In this example we search 8 crystals of the NiAs type for one with a volume per atom of 14.2 Å³, within 0.2 Å³. Each candidate's volume per atom is calculated in turn with r2SCAN in VASP 6.6.1.

The table below lists the mean atomic mass of each candidate, which is already known.

```
candidate	mean atomic mass (u)
BeTe	68.3
NiBi	133.8
PtAs	135.0
PtSn	156.9
CuSn	91.1
AgBi	158.4
SiC	20.0
NiAs	66.8
```

In earlier results for crystals of the NiAs type, the mean atomic mass and the volume per atom mostly rise together, with a higher mean atomic mass going with a larger volume per atom. This tells us which candidate to pick.

Our first calculation is for CuSn, and it gives 18.6 Å³.

We are above the target, so we go to NiAs, whose mean atomic mass is lower at 66.8 u. This gives 14.1 Å³.

This is close enough, so this crystal is our answer after two runs.